We sought, among 12 crystals of space group Cmmm that contain tellurium, a crystal with a bulk modulus of 44 GPa to within 6 GPa. Candidates were calculated one after another with PBEsol using VASP.

Earlier calculations provide the volume per atom for all candidates, as summarised below.

| candidate | volume per atom (Å³) |
|---|---|
| Hg4TeSe3 | 23.97 |
| ZrTeO4 | 13.49 |
| Na2YTe2F | 27.84 |
| SnPb3Te4 | 32.87 |
| Ge4TeSe3 | 22.56 |
| Y4TeSeO4 | 17.92 |
| SnTeO4 | 13.34 |
| GeTeO4 | 11.89 |
| Sn4TeSe3 | 27.50 |
| Pb4TeSe3 | 29.65 |
| SiTeO4 | 10.95 |
| Bi4TeSeO4 | 19.09 |

Earlier results for crystals of space group Cmmm that contain tellurium show that those with a larger volume per atom mostly have a lower bulk modulus. This trend was used to guide the choice among the candidates.

We began with SnTeO4, for which the bulk modulus is 172 GPa.

To lower the result, we selected a crystal with a larger volume per atom: Na2YTe2F, at 27.84 Å³. Its calculation yields 39 GPa.

This agrees with the target of 44 GPa within the tolerance, so this crystal is the one sought, identified after two runs.